Which of 10 crystals of space group P31m has a density of 7.301 g/cm³, within 0.090 g/cm³? To answer this, the density is computed for each candidate in turn, with PBE+D3(BJ) in VASP 6.6.1.

The table below lists each candidate together with its mean atomic mass, which is already known.

```
candidate	mean atomic mass (u)
AlGa2In3As3P3	69.0
Ge2SnPb3P6	89.3
Al4TeSe2S	53.2
Hf3Te2SeS3	107.3
AlGa3In2As6	76.3
Ca6As3Br2Cl	55.0
Ca6P3Br2Cl	44.1
Ca6Bi3Br2Cl	88.6
Ga6In6Te5SeS6	84.0
Ca6Sb3Br2Cl	66.8
```

Among crystals of space group P31m, earlier calculations indicate that those with a higher mean atomic mass generally also have a higher density, and the selection was made on this basis.

1. For the first candidate, Ca6As3Br2Cl, the density comes out as 3.028 g/cm³.
2. To raise the result, a candidate with a higher mean atomic mass is selected: Hf3Te2SeS3 (107.3 u), giving 7.244 g/cm³.

As the result lies within the tolerance, the search ended with this crystal.